Among 13 crystals of space group Pnma, we seek one whose mean nearest-neighbour distance is 2.268 Å, to within 0.040 Å. Runs in VASP 6.6.1 with PBEsol give the mean nearest-neighbour distance candidate by candidate.

The mean atomic mass of every candidate is already known:

```
candidate	mean atomic mass (u)
Y3NbO7	42.87
MnSe2	70.96
SrNbO3	45.70
TaCuS3	68.14
SrHgO2	80.05
AlGa	48.35
CeNiSn	105.84
MnB	32.87
CaTiO3	27.19
HfPtSi	133.89
LaCrO3	47.78
Li3PO4	14.47
GaSnBO4	37.61
```

In crystals of space group Pnma, a higher mean atomic mass usually comes with a larger mean nearest-neighbour distance, according to earlier results. The search relies on this.

The search begins with SrNbO3, whose mean nearest-neighbour distance is 2.141 Å.

That is too low, so the next candidate has a higher mean atomic mass: TaCuS3, at 68.14 u. It gives 2.265 Å.

This is the crystal sought. The search takes two runs in all.